To find where the volume per atom of CoGe (R-3m) equals 12.830 Å³ within 0.007 Å³, we vary the biaxial strain in the (11-20) plane and calculate each setting with PET-OMat-S in UPET 0.3.1. We compute this quantity only at -0.5, 0, +0.5 and +1 %.

Starting at 0 %, we obtain a value of 12.870 Å³. With the current value too high, we turn to -0.5 %, because stretching a crystal usually gives it more volume. This run yields 12.829 Å³. We reach the target at -0.5 %, where the calculation gives 12.829 Å³.